The question is at which pressure the band gap of Sc2SeO2 (I4/mmm) reaches 1.32 eV, within 0.01 eV. I answered it with calculations using rev-vdW-DF2 in VASP. Settings other than 0, 5, 10 and 15 GPa could not be run, so only those values are covered.

At 0 GPa, the first calculation comes out at 1.17 eV.

With the first run at the end of the range already too low, the search could only move one way. Running 5 GPa gave 1.23 eV.

That moved the right way but not far enough, so the next run is at 10 GPa, further on. It gives 1.27 eV.

Drawing a straight line through the last two points puts the target near 16.2 GPa. At 15 GPa, the closest setting available, the result is 1.32 eV.

That is within tolerance of the target, so the search stops here.